Search among crystals of four elements for a target band gap

The search covers 9 crystals of four elements, with a target band gap of 2.2 eV and a tolerance of 0.1 eV. Calculations are made with PBE in SIESTA, one candidate at a time. Relaxation of the crystal structures had been carried out with r2SCAN in advance. The candidates are listed with their known mean atomic mass.

```
candidate   structure  mean atomic mass (u)
Si2GeSnO8          Pm                  31.3
HfTiVN3          P3m1                  53.2
HfTa2NbO8        Imm2                  63.4
ScNbPb2O6      P4/mmm                  64.8
SrZrAl2O6      P4/mmm                  32.9
Li8SeS3O16         P1                  17.4
Ti2Ta2NbC5       Imm2                  61.1
La2ScAl3O9      P-3m1                  36.5
Zr2HfNb2N5        R3m                  61.7
```

Among crystals of four elements, a higher mean atomic mass has mostly been found together with a smaller band gap in earlier calculations, and the search is guided accordingly.

For HfTiVN3, the first candidate, the band gap comes out as 0.0 eV. The result is too low. Si2GeSnO8, whose mean atomic mass is lower at 31.3 u, follows and gives 2.2 eV. With two runs made in total, this crystal is identified as the one sought.